# La2MoN2O2 (P-6m2): setting the maximum atomic spin moment by pressure

The task for La2MoN2O2 (P-6m2) is to find the pressure that brings its maximum atomic spin moment to 0.784 μB, within 0.005 μB, using PBEsol calculations in VASP. No relaxation was part of these runs. The structures had already been relaxed with PBE. Of all possible settings, only 0, 2.5, 5 and 10 GPa can be used in a run.

First run at 0 GPa: 0.886 μB. With the starting run at the edge of the range and its value too high, all remaining candidates lie on one side. Result for 5 GPa: 0.821 μB. Fitting a straight line to the last pair of runs points to about 7.8 GPa. At 10 GPa, the nearest setting on offer, the result is 0.781 μB. That is within tolerance, so the search stops here.